The biaxial strain in the (0001) plane that gives In2TeC (R3m) a chosen in-plane stress

For In2TeC (R3m), the in-plane stress depends on biaxial strain in the (0001) plane. The aim is a value of -1.93 GPa, within 0.20 GPa. The calculations are done with MACE-MPA-0 in MACE. The settings at which a calculation may be performed are restricted to -2, -1, +1 and +2 %.

The first result is -0.95 GPa. It comes from the run at -1 %.

So far the result was too high. It is known that more stretching needs more tensile stress. That pointed to -2 % as the next setting. The run gave -1.94 GPa.

This is within the tolerance. The search ends here.

For exactly -1.93 GPa, interpolation between the runs gives about -1.99 %.